This section determines the biaxial strain in the (0001) plane at which IrMo3O8 (R-3) attains a volume per atom of 10.64 Å³, with a tolerance of 0.02 Å³. All runs use PET-OMat-S in UPET. The settings open to calculation are -2.4, -1.6, -0.8 and 0 %.

Starting at -1.6 %, we obtain 10.52 Å³. The value so far is too low. It is known that stretching a crystal usually gives it more volume. The next setting is therefore 0 %, on the side this points to. It gives 10.74 Å³.

The last two runs define a straight line. It meets the target at roughly -0.73 %, so the next run is at -0.8 %. The value is 10.63 Å³. This meets the target of 10.64 Å³ within the tolerance. The search stops after three runs.